**Finding the biaxial strain in the (100) plane that gives BaTi2O5 (C2) a set band gap**

The band gap of BaTi2O5 (C2) depends on the biaxial strain in the (100) plane. We look for the setting that gives 2.05 eV, within 0.01 eV. Each run uses PBEsol in VASP. Our data set gives results at -3.6, -2.4, -1.2 and 0 % only.

We begin with −2.4 %. This gives 1.99 eV. The result lies too low. A single run cannot show the trend. We test −3.6 % and get 1.96 eV. A straight line through the last two runs reaches the target at about 0.0 %. The nearest available setting is 0 %. It gives 2.10 eV. Fit a straight line to the last two points. It predicts the target at about −1.3 %. At −1.2 %, the nearest setting, we obtain 2.05 eV. We are within the tolerance now, and the search stops after four runs.